**Choosing the biaxial strain in the (0001) plane to tune the density of ZnHgTeS (P3m1)**

Using GPAW 26.7.0 and r2SCAN, we sought the biaxial strain in the (0001) plane at which the density of ZnHgTeS (P3m1) comes to 6.43 g/cm³, with a tolerance of 0.01 g/cm³. Runs are available only at -0.75, 0, +0.75 and +1.5 %.

Starting at 0 %, we obtain 6.49 g/cm³.
The current value is too high. Stretching a crystal usually lowers its density, so +1.5 % is the next choice, and it gives 6.37 g/cm³.
A linear estimate from the last two runs puts the target at about +0.75 %, so we run the closest setting, +0.75 %, and get 6.43 g/cm³.
The result is within tolerance, which ends the search after three runs.